## Finding a crystal with a set effective electron mass among crystals of space group P3m1 that contain nitrogen

Using r2SCAN+rVV10 in the unnamed plane-wave code, I calculate the effective electron mass of one candidate at a time, looking among 8 crystals of space group P3m1 that contain nitrogen for a value of 0.18 mₑ within 0.01 mₑ. Known band gaps from earlier calculations, one per candidate:

<table>
<tr><th>candidate</th><th>band gap (eV)</th></tr>
<tr><td>ScInN2</td><td>1.119</td></tr>
<tr><td>AlInBN3</td><td>1.407</td></tr>
<tr><td>YScInN3</td><td>1.523</td></tr>
<tr><td>Ga5InN6</td><td>1.172</td></tr>
<tr><td>HfCdN2</td><td>1.462</td></tr>
<tr><td>YAlBN3</td><td>1.922</td></tr>
<tr><td>Ga3AlN4</td><td>2.801</td></tr>
<tr><td>AlGa3In2N6</td><td>0.891</td></tr>
</table>

I rely on a trend from earlier results for crystals of space group P3m1 that contain nitrogen: those whose band gap is larger mostly have an effective electron mass that is larger. First, AlInBN3: 0.28 mₑ. That is too high, so I turn to a crystal with a smaller band gap: AlGa3In2N6, at 0.891 eV. It gives 0.15 mₑ. From a straight line through the two latest results, the target lies near a band gap of 1.010 eV. ScInN2, with 1.119 eV, is closest and gives 0.17 mₑ. It matches the target of 0.18 mₑ, and I stop after three runs.